**Searching among crystals of space group P-4m2 for a chosen elastic constant C44**

This study searches among 8 crystals of space group P-4m2 for one with an elastic constant C44 of 34.04 GPa, to within 3.00 GPa, calculating candidates one by one with PET-MAD-S 1.6 in UPET 0.3.1.

Earlier calculations provide the mean nearest-neighbour distance for every candidate. These values are collected in the following table.

```
candidate  mean nearest-neighbour distance (Å)
TiSiC2                                    1.94
Si3Ge                                     2.37
ReW7                                      2.59
GeSn2Pb                                   2.75
RbInPbP2                                  2.92
TaSiC2                                    1.96
AlIn5P6                                   2.51
GaInN2                                    2.02
```

Previous work on crystals of space group P-4m2 indicates that a larger mean nearest-neighbour distance usually accompanies a lower elastic constant C44. This relation helps decide which candidate to try next. For GaInN2, the first candidate, the result is 111.61 GPa. As the result exceeds the target, we turn to a crystal with a larger mean nearest-neighbour distance, namely RbInPbP2 (2.92 Å), which yields 0.16 GPa. A straight line through the last two results puts the target at a mean nearest-neighbour distance of about 2.65 Å. Of the candidates left, ReW7 (2.59 Å) comes nearest, and it gave 97.60 GPa. Joining the last two results with a straight line points to a mean nearest-neighbour distance of about 2.81 Å. Among those still untried, GeSn2Pb (2.75 Å) is nearest, and its result is 23.97 GPa. What the results and the search rule suggest is a crystal with a mean nearest-neighbour distance from 2.59 Å to 2.75 Å. No candidate that has not yet been tried lies in that interval. The search is therefore closed after four runs without a match, and the closest value reached was that of GeSn2Pb, at 23.97 GPa.